Task: find the number of layers that gave SnS2 (P6_3mc) a mean nearest-neighbour distance of 2.5771 Å, to within 0.0002 Å. The calculations were done with MACE-MPA-0+D3(BJ) in MACE. Runs could be carried out only at 1, 2, 3 and 4 layers, so the search was restricted to these settings.

The search started with a run at 2 layers, which gave 2.5781 Å.

The value was too high. Since one run could not tell us the direction, we tried 3 layers next and obtained 2.5771 Å.

This fell within the tolerance, so the search was complete after two runs.